**Among crystals of three elements: finding a crystal with a given maximum zone-centre phonon frequency without LO shift**

The question was which of 16 crystals of three elements had a maximum zone-centre phonon frequency without LO shift of 655.3 cm⁻¹, within 20.0 cm⁻¹. We calculated the maximum zone-centre phonon frequency without LO shift one candidate at a time, with PBE in VASP.

Each candidate had a mean nearest-neighbour distance from previous calculations. These values are listed below.

```
candidate	structure	mean nearest-neighbour distance (Å)
Ag3SbS3	R3c	2.4447
FeCuSe2	P3m1	2.3800
GaAlN2	R-3m	2.0711
PbBrCl	P4/nmm	3.1222
Li2AlPb	P4/mmm	2.9180
K4ZnP2	R-3m	2.8516
CsSrI3	cubic perovskite	3.5071
TaNbMo3	R3m	2.7543
KTl2Bi	Heusler	3.5402
NbGaCo2	P4/mmm	2.5400
Hf2TiC3	I4/mmm	2.2276
MgCdTe2	I-42d	2.8288
LuInAu2	Heusler	3.0024
CsKI2	P-3m1	3.7074
NiBiO3	R3c	2.0482
MnTlNi2	Heusler	2.6568
```

Among crystals of three elements, a larger mean nearest-neighbour distance had mostly gone with a lower maximum zone-centre phonon frequency without LO shift in earlier results. We used this to choose.

CsKI2 was calculated first. The maximum zone-centre phonon frequency without LO shift was 105.3 cm⁻¹. The result was below the target. We chose GaAlN2, whose mean nearest-neighbour distance was smaller at 2.0711 Å. It gave 665.3 cm⁻¹. This was the crystal we were looking for. The search stopped.